Using GPAW 26.7.0 at the GLLB-SC level, we search for the strain along [0001] under uniaxial stress at which the minimum direct gap of ZrHfPb2O6 (R3m) equals 5.356 eV within 0.004 eV. All calculations were performed on structures previously relaxed at the r2SCAN level. The available runs are restricted to settings of -0.8, 0, +0.8 and +1.6 %.

A first calculation is made at 0 %, giving 5.302 eV. Because the value is too low and one run alone does not reveal which way to proceed, a second calculation at +0.8 % is carried out. It returns 5.330 eV. The straight line through the preceding two runs meets the target at roughly +1.54 %. At the nearest available setting, +1.6 %, the result is 5.355 eV. The value thus meets the target of 5.356 eV within the stated tolerance, and the search ends here after three runs.